For Rh (fcc), we vary the share of Rh replaced by Ni until the mean nearest-neighbour distance matches 2.4867 Å within 0.0100 Å. All runs use PBE in VASP 6.6.1. The available settings are limited to 0, 25, 50, 75 and 100 %.

We start at 50 % and obtain 2.5861 Å. This is too high, and a single run does not show which way to go, so we add a run at 75 %. It gives 2.5580 Å.

The last step went the right way but not far enough, so we continue to 100 %. This gives 2.4869 Å. This lies within the tolerance of the target, and the search ends here.